## Search among crystals of space group Pm for a crystal with a given minimum direct gap

To find a minimum direct gap of 2.1 eV within 0.1 eV among 9 crystals of space group Pm, candidates are calculated one at a time with WC in GPAW. Before the calculations, each structure was relaxed with r2SCAN.

The table gives the known mean atomic mass of each candidate.

| candidate | mean atomic mass (u) |
|---|---|
| AlIn2As3 | 80 |
| ScIn3N4 | 56 |
| Si5GeN8 | 23 |
| Ga2In2AsP3 | 67 |
| Hf2TiSiO8 | 47 |
| Hf2SiPbO8 | 60 |
| Nb2VPO10 | 31 |
| TaNbO5 | 51 |
| Al3GaSb2As2 | 68 |

Earlier results for crystals of space group Pm show that those with a higher mean atomic mass mostly have a smaller minimum direct gap, which guides the choice. The search begins with AlIn2As3, with a minimum direct gap of 0.2 eV. Too low. The next candidate has a lower mean atomic mass: ScIn3N4, at 56 u, gives 0.7 eV. Being too low, the result calls for a lower mean atomic mass. Nb2VPO10, with 31 u, gives 1.1 eV. Since the result is too low, we turn to a lower mean atomic mass and take Si5GeN8 (23 u). It gives 4.2 eV. After four runs, the search (target: 2.1 eV) ended without a match. The results and the guiding rule point to a mean atomic mass between 23 u and 31 u, yet no remaining candidate lies in that interval. The closest result was 1.1 eV, for Nb2VPO10.